## Searching films with (010) faces for a given surface energy

To find which of 12 films with (010) faces reaches a surface energy of 1.03 J/m² (within 0.05 J/m²), I ran PET-MAD-S 1.6 in UPET 0.3.1 on one candidate after another. Here is the mean nearest-neighbour distance for each candidate, taken from earlier calculations:

```
candidate          crystal structure    film  mean nearest-neighbour distance (Å)
GaInN2(010)                       Cm   8.4 Å                                 1.96
AlGa3PN3(010)                     Cm   6.7 Å                                 1.92
Y2Sc3N5(010)                    Immm   9.3 Å                                 2.23
Ga2InSb3(010)                   Imm2   6.7 Å                                 2.67
ZrP2(010)                       Pnma   7.0 Å                                 2.43
Pb4Te2SeS(010)                  C2/m  11.0 Å                                 2.93
Cd5HgO6(010)                    C2/m   5.0 Å                                 2.28
AlBN2(010)                    Pmn2_1  10.1 Å                                 1.63
ZnBe2CdTe3Se(010)                 Cm   6.2 Å                                 2.38
Na2CdCl4(010)                   Pbam  17.7 Å                                 2.65
AlBPN(010)                        Cm   4.6 Å                                 1.71
HfTiO4(010)                   P2_1/m   7.7 Å                                 1.85
```

Earlier results for films with (010) faces suggest that the surface energy is mostly lower when the mean nearest-neighbour distance is larger. That guided my choice.

The first run, on AlBN2(010), gives 6.06 J/m². With the value too high, the next candidate is Pb4Te2SeS(010), with a larger mean nearest-neighbour distance (2.93 Å). It yields 0.43 J/m². A linear estimate from the last two results gives a mean nearest-neighbour distance of roughly 2.79 Å, so I went with Ga2InSb3(010) (2.67 Å), the closest left, and got 0.55 J/m². The straight line through the last two points hits the target around a mean nearest-neighbour distance of 1.63 Å. AlBPN(010) is closest among the rest, with 1.71 Å, and gives 1.06 J/m². So this crystal is the answer, after four runs.